Finding a chosen density in one of the crystals that contain strontium

Goal: find among 11 crystals that contain strontium one with a density of 6.1 g/cm³ within 0.1 g/cm³. Candidates are calculated one after another using SevenNet-0 in SevenNet 0.13.0. The mean atomic mass is already known for every candidate:

| candidate | mean atomic mass (u) |
|---|---|
| SrCaRe2Bi4 (P4mm) | 167 |
| SrCaTi2O6 (I4mm) | 32 |
| SrSnO3 (R-3c) | 51 |
| Ba3SrTa2O9 (P-3m1) | 67 |
| BaSrHfTiO6 (Pmmm) | 55 |
| SrCaHf2O6 (Amm2) | 58 |
| KSrGeO3F (P-6m2) | 38 |
| Sr2HfSnO6 (P4/mmm) | 57 |
| SrZr2SnO6 (P4/mmm) | 48 |
| Sr3Ru2SnO9 (P4/mmm) | 49 |
| Sr3HfPb2O9 (Cmmm) | 67 |

The search relies on earlier results for crystals that contain strontium. In these, the density is mostly higher where the mean atomic mass is higher. The first candidate is SrCaTi2O6. Its density comes out as 4.3 g/cm³. That is too low. Next comes a crystal with a higher mean atomic mass: Ba3SrTa2O9, at 67 u. It gives 6.9 g/cm³. The value is too high, so the search moves to a lower mean atomic mass. SrSnO3 has 51 u, and its result is 6.1 g/cm³. This crystal fits. The search is complete after three runs.